# Ga2TeSe (R3m): setting the minimum direct gap by changing the biaxial strain in the (0001) plane

At which biaxial strain in the (0001) plane does the minimum direct gap of Ga2TeSe (R3m) reach 1.166 eV, within 0.060 eV? Calculations with HSE06@PBE in GPAW answer this. All structures come from an earlier relaxation with r2SCAN+D3(BJ). Only the values -3.6, -2.4, -1.2 and 0 % can be sampled in the calculations.

The starting point is −2.4 %. It gives 1.609 eV. Too high so far. To find the direction, a second run is made at 0 %, giving 0.991 eV.

A straight line through the last two runs reaches the target at about −0.7 %. The nearest available setting is −1.2 %, which gives 1.295 eV. The search stops here with no result within the tolerance. The neighbouring settings −1.2 % and 0 % bracket the target of 1.166 eV. The closer one is −1.2 %, at 1.295 eV. A linear estimate between them puts the target at about −0.7 %.